## The share of Ir replaced by Co at which Ga3Ir (P4_2/mnm) reaches a desired lattice parameter c

To find where the lattice parameter c of Ga3Ir (P4_2/mnm) comes to 6.5298 Å, within 0.0100 Å, we vary the share of Ir replaced by Co and calculate each setting with PBEsol in GPAW. We can compute the crystal only at 0, 25, 50, 75 and 100 %.

The first run, at 0 %, gives 6.6085 Å. The search starts at an extreme setting, and the value there is too high. That leaves only one direction to go. Setting 25 % comes next and yields 6.5692 Å. A linear estimate places the target around 50 %. We take the nearest setting, 50 %, and obtain 6.5324 Å. The value falls inside the tolerance around the target, which ends the search after three runs.